The search looks among 11 crystals that contain phosphorus for one with a band gap of 2.6 eV, within 0.1 eV. Candidates are calculated one by one with B3LYP in VASP. Before these calculations, all structures had been relaxed with HSE06. Below, each candidate is listed with its known mean atomic mass.

\begin{tabular}{lrr}
\hline
candidate & structure & mean atomic mass (u) \\
\hline
Ga2SbP & Pmc2\_1 & 73.0 \\
Al4GaAs3P2 & Imm2 & 46.4 \\
Mg2AsP7 & P1 & 34.0 \\
Al8Ga2SbAs5P4 & C2 & 48.8 \\
Al8Ga2Sb5AsP4 & C2 & 58.1 \\
Al4GaSb3P2 & Imm2 & 60.5 \\
GaP & wurtzite & 50.3 \\
Ga4SbP3 & P6\_3mc & 61.7 \\
ZnSnP2 & I-42d & 61.5 \\
Ga8Sb7P & P3m1 & 90.1 \\
Al4GaSb2AsP2 & C2 & 55.8 \\
\hline
\end{tabular}

Among crystals that contain phosphorus, a higher mean atomic mass has mostly gone with a smaller band gap in earlier results. The search uses this to pick the next candidate.

A first calculation for Al8Ga2SbAs5P4 yields 2.4 eV.

Since the value is below the target, Al4GaAs3P2 is chosen for its lower mean atomic mass of 46.4 u. Its result is 2.7 eV.

The search ends with this crystal, which meets the target of 2.6 eV after two runs.